The task is to find, among 12 crystals that contain arsenic, a crystal with a density of 7.04 g/cm³ within 0.20 g/cm³. We use SevenNet-0 in SevenNet 0.13.0 and treat the candidates one by one.

For every candidate the mean atomic mass is already known. The table gives it.

```json
[
  {"candidate": "SmAsSe", "structure": "P4/nmm", "mean atomic mass (u)": 101.4},
  {"candidate": "TaNbAsP", "structure": "Cm", "mean atomic mass (u)": 94.9},
  {"candidate": "Al12Sb2AsP9", "structure": "Cm", "mean atomic mass (u)": 38.4},
  {"candidate": "Al2AsP", "structure": "P4/mmm", "mean atomic mass (u)": 40.0},
  {"candidate": "Cd2AsF", "structure": "P-6m2", "mean atomic mass (u)": 79.7},
  {"candidate": "AlInAs2", "structure": "P3m1", "mean atomic mass (u)": 72.9},
  {"candidate": "MoAsP", "structure": "Cm", "mean atomic mass (u)": 67.3},
  {"candidate": "Nb4As3C", "structure": "Pmmm", "mean atomic mass (u)": 76.1},
  {"candidate": "AlGa2As3", "structure": "Cm", "mean atomic mass (u)": 65.2},
  {"candidate": "La2GaPt2As", "structure": "Imm2", "mean atomic mass (u)": 135.4},
  {"candidate": "AlIn5As3N3", "structure": "Cm", "mean atomic mass (u)": 72.3},
  {"candidate": "AlGa3As3N", "structure": "P3m1", "mean atomic mass (u)": 59.4}
]
```

Earlier calculations on crystals that contain arsenic reveal a trend: the crystals with a higher mean atomic mass mostly show a higher density as well. The search follows this trend.

For Cd2AsF, our first candidate, the calculation yields 5.51 g/cm³. The value lies below the target. We therefore choose SmAsSe, with a higher mean atomic mass of 101.4 u, and obtain 7.11 g/cm³. With this crystal the search reaches its goal. It takes two runs in all.